Using PBEsol in VASP, we search for the pressure at which the lattice parameter c of Cu3Ag3SnSb (Pmm2) comes to 4.8463 Å, allowing a deviation of 0.0100 Å. We can run the calculation only at 0, 4, 8 and 16 GPa.

A first calculation at 8 GPa returns 4.9364 Å. So far the value is too high. Given that pressure usually shortens the lattice parameters, the search turns to 16 GPa, where the calculation yields 4.8414 Å. Here the result reaches the target of 4.8463 Å within the tolerance, and the search ends. Interpolation places the setting for exactly 4.8463 Å at about 15.59 GPa.